The question considered here is which share of Br replaced by I gives CsBr (CsCl type) a mean nearest-neighbour distance of 3.8091 Å, to within 0.0100 Å. It is answered with AM05 calculations carried out in SIESTA 5.4.2. The set of settings at which calculations were possible is limited to 0, 25, 50, 75 and 100 %.

Calculated at 75 %, the value is 3.9204 Å.

As the value is too high and the direction of change is not yet known, a further calculation is performed at 25 %. It gives 3.8024 Å.

This value meets the target of 3.8091 Å within the tolerance, so no further runs are required.